## Tuning the density of Zn2Al5Cu3 (Cm) by strain along [001] under uniaxial stress

Using SIESTA 5.4.2 with LDA, I looked for the strain along [001] under uniaxial stress at which the density of Zn2Al5Cu3 (Cm) came to 5.361 g/cm³, allowing a deviation of 0.005 g/cm³. I was limited to runs at -2.4, -1.2, 0, +1.2 and +2.4 %, so no intermediate settings were tried.

My first run was at 0 %. It gave 5.409 g/cm³.

With the result too high, I used the fact that stretching a crystal usually lowers its density to pick the side of the next step. +1.2 % gave 5.387 g/cm³.

The last two runs, joined by a straight line, pointed to about +2.6 %. The closest setting I could use was +2.4 %, and it gave 5.364 g/cm³.

That met the target: at +2.4 % the value was 5.364 g/cm³, against 5.361 g/cm³, after three runs in total.